This exercise finds the strain along [001] under uniaxial stress giving ZnCdSn2O6 (Cm) a volume per atom of 14.00 Å³, within 0.01 Å³. All runs are PBE calculations in VASP. The calculations can be set up for the following settings and no others: -2.25, -1.5, -0.75 and 0 %.

The first run, at 0 %, gives 14.16 Å³. So far the result is too high. We know that stretching a crystal usually gives it more volume. This points to −0.75 % as the next setting, which gives 14.09 Å³. From the last two runs, a linear estimate gives roughly −1.71 %. The nearest setting is −1.5 %, with a result of 14.00 Å³. The result lies within the tolerance, and the target of 14.00 Å³ is met after three runs.